Screening point defects in crystals that contain zinc by maximum gap near the Fermi level

One of 10 point defects in crystals that contain zinc is to be found whose maximum gap near the Fermi level is 1.47 eV, to within 0.07 eV. PW91 calculations in SIESTA treat one candidate at a time. Known distances to the site's neighbours of the candidates, from earlier calculations:

```
candidate	crystal structure	defect	mean distance to neighbours (Å)
Zn2HgS3	P6_3mc	In-doped, cell of 36 atoms	2.587
RbZnF3	cubic perovskite	Al-doped, cell of 40 atoms	1.872
Zn8SeS7	Pm	6.25% Al	2.345
Zn2SeS	Pmn2_1	12.5% As	2.432
Zn2SiO4	I-42d	In-doped, cell of 28 atoms	2.071
MgZn2Cd3S6	P3m1	Ag-doped, cell of 36 atoms	2.498
ZnS	Imm2	25% P, +0.75% biaxial strain in the (110) plane	2.327
ZnPbO2	P4/nmm	12.5% Al, +2% biaxial strain in the (001) plane	1.882
Li2ZnCdP2	R3m	14.3% Bi	3.004
CdZnS2	P3m1	Al-doped, cell of 36 atoms	2.380
```

Guide: among point defects in crystals that contain zinc, earlier results link a larger distance to the site's neighbours with a smaller maximum gap near the Fermi level in most cases.

For In-doped Zn2SiO4, the first candidate, the maximum gap near the Fermi level is 2.13 eV. Since the value is too high, the next candidate has a larger distance to the site's neighbours: ZnS with 25% P, with 2.327 Å. Result: 2.19 eV. ZnS with 25% P does not follow the guide, as its result moved away from the target. So more than distance to the site's neighbours matters, and the search continues. Since the value is too high, the next candidate has a larger distance to the site's neighbours: Ag-doped MgZn2Cd3S6, with 2.498 Å. Result: 1.28 eV. The last two results give a linear estimate of about 2.462 Å for the distance to the site's neighbours. Among the rest, Zn2SeS with 12.5% As (2.432 Å) is nearest. It gives 1.29 eV. Since the value is too low, the next candidate has a smaller distance to the site's neighbours: Al-doped CdZnS2, with 2.380 Å. Result: 1.42 eV. This matches the target of 1.47 eV, so this crystal is the one sought. The search ends after five runs.